The task: among 10 crystals that contain nitrogen, find one with a band gap of 4.56 eV, give or take 0.10 eV. Each candidate is calculated separately with WC, using SIESTA. The atomic positions and cell shapes were taken from a relaxation with PBEsol.

Each candidate's mean atomic mass is known in advance and listed here.

```
candidate           mean atomic mass (u)
TaNb4N5 (Amm2)                      62.3
NbVN2 (P3m1)                        43.0
GaAl3N4 (Cc)                        25.8
CaBiCN (R3m)                        68.8
Al3InN4 (P3m1)                      31.5
ZrMoN2 (R-3m)                       53.8
Sc3In2N5 (C2/m)                     43.5
Zr8C3N5 (Cm)                        52.2
Si3N4 (P31c)                        20.0
CsKY2Cd2N4 (I-42m)                  63.1
```

This trend holds for crystals that contain nitrogen in earlier results: a higher mean atomic mass mostly comes with a smaller band gap. It helps us decide which candidate to try.

Our first calculation is for CaBiCN, and it gives a band gap of 0.00 eV. Since the result is too low, GaAl3N4 comes next. Its mean atomic mass of 25.8 u is lower. The calculation gives 3.61 eV. This is too low, so a crystal with a lower mean atomic mass is chosen next: Si3N4, with a mean atomic mass of 20.0 u. It gives 4.49 eV. The result is close enough, so the search can stop here with this crystal.